Tuning the volume per atom of Co3Pd (C2/m) by biaxial strain in the (001) plane

Problem: for Co3Pd (C2/m), which biaxial strain in the (001) plane brings the volume per atom to 12.431 Å³ within 0.020 Å³? Each trial is an MEAM calculation in LAMMPS. Runs are possible only at -1.5, -0.75, 0, +0.75 and +1.5 %.

Start at 0 %: the result is 12.223 Å³. The value is too low. We know that stretching a crystal usually gives it more volume, so +0.75 % is the setting to try, and it yields 12.328 Å³.

A linear estimate gives about +1.49 %. The nearest setting that can be run is +1.5 %. It gives 12.437 Å³. Close enough to 12.431 Å³, within the tolerance. Done.